Using PBE in Quantum ESPRESSO, we search for the thickness of a film with (0001) faces at which the electron affinity of LiTaO3 (R-3) comes to 2.212 eV, allowing a deviation of 0.006 eV. The calculations cover only the settings 4.8, 9.7, 14.5 and 19.3 Å.

A first calculation at 9.7 Å returns 2.171 eV. The value falls short of the target, and one point alone gives no direction. We therefore run at 14.5 Å and find 2.195 eV. The last change points the right way without reaching the target, so we push on to 19.3 Å. There we find 2.213 eV. This lies within the tolerance, and the search ends after three runs.